The question here is which of 9 crystals that contain aluminium has a maximum zone-centre phonon frequency without LO shift of 317.47 cm⁻¹ to within 20.00 cm⁻¹. We calculate the maximum zone-centre phonon frequency without LO shift candidate by candidate with MACE-MPA-0, using MACE. For reference, the table below lists the mean nearest-neighbour distance of each candidate, taken from earlier calculations.

```
candidate,mean nearest-neighbour distance (Å)
Sc2AlGaN4 (P3m1),1.99
NbAlO4 (Pmma),1.92
Sc2AlInO6 (R3),2.00
LuScAlGaO6 (Cm),1.93
Al4Ni5Cu (P4/mmm),2.48
ZnAl2P2I2 (C2),2.44
Al8CoCu3 (C222),2.50
LaScAl2O6 (P3m1),2.08
TiAl2RuW (I4mm),2.65
```

Earlier results for crystals that contain aluminium show that those with a larger mean nearest-neighbour distance mostly have a lower maximum zone-centre phonon frequency without LO shift, and we use this to guide the choice among them. For Sc2AlGaN4, the first candidate, we obtain 701.49 cm⁻¹. Since the value is too high, the next candidate should have a larger mean nearest-neighbour distance. We chose Al8CoCu3, with 2.50 Å, and found 332.35 cm⁻¹. This meets the target of 317.47 cm⁻¹ within the tolerance, so the search ends with this crystal.